We search 11 crystals that contain tellurium for one with a maximum zone-centre phonon frequency without LO shift of 159.14 cm⁻¹, within 10.00 cm⁻¹. Each candidate is calculated separately with PET-OMat-S in UPET 0.3.1.

For each candidate, the mean nearest-neighbour distance is known from earlier calculations:

```
candidate,structure,mean nearest-neighbour distance (Å)
TbLuTe2,R-3m,3.037
ZnSn2Te2Se,P3m1,2.857
PbBi2Te4,I-4m2,3.121
Li2GaPTe,P4/mmm,2.567
Mg2TeS,P6_3mc,2.554
BeCd2Te3,P3m1,2.659
SnSb2Te2Se2,R-3m,2.974
SnTeO4,Cmmm,2.124
K5AgTe3,P-62m,3.180
AlGaCu2Te4,I-4,2.614
Ta2GeTe,Imm2,2.688
```

Earlier results show a trend for crystals that contain tellurium. A larger mean nearest-neighbour distance usually comes with a lower maximum zone-centre phonon frequency without LO shift. We choose candidates with this in mind.

We calculate K5AgTe3 first and get 134.81 cm⁻¹. That falls short. A smaller mean nearest-neighbour distance should help, so we take PbBi2Te4 with 3.121 Å. It yields 108.82 cm⁻¹. PbBi2Te4 goes the wrong way, against the rule of thumb. The mean nearest-neighbour distance alone does not decide the result. Since the result is too low, the next candidate has a smaller mean nearest-neighbour distance: TbLuTe2, at 3.037 Å, giving 147.49 cm⁻¹. From the last two results, a straight line gives about 3.012 Å for the mean nearest-neighbour distance. We take SnSb2Te2Se2 (2.974 Å) and get 168.94 cm⁻¹. That matches 159.14 cm⁻¹. The search ends after four runs.